The biaxial strain in the (001) plane at which the in-plane stress of Mg2Pb (antifluorite) reaches 0.421 GPa within 0.090 GPa is sought. It is determined by PBE calculations with VASP. The settings available for runs are limited to -1.5, -0.75, +0.75 and +1.5 %.

At -0.75 %, a value of -0.466 GPa is obtained. It is known that more stretching needs more tensile stress. With the current value too low, +1.5 % was therefore chosen next, and 0.831 GPa was obtained. Linear estimation from the last two runs gives about +0.79 %. The run is made at +0.75 %, the closest available, with the result 0.439 GPa. Since the target is reached within the tolerance, the search is complete.